Finding the pressure that gives SnS (rock salt) a target lattice parameter a

The task is to find the pressure at which SnS (rock salt) has a lattice parameter a of 5.6802 Å, to within 0.0060 Å. The calculations use r2SCAN in VASP. Keep in mind that runs are possible only at 0, 1.5, 3 and 4.5 GPa.

The first run, at 3 GPa, gives 5.7214 Å.

So far the result is too high. We know that pressure usually shortens the lattice parameters, and this tells us which side to move to. The next setting is 4.5 GPa, and it gives 5.6826 Å. This is close enough to 5.6802 Å, so the search is complete after two runs.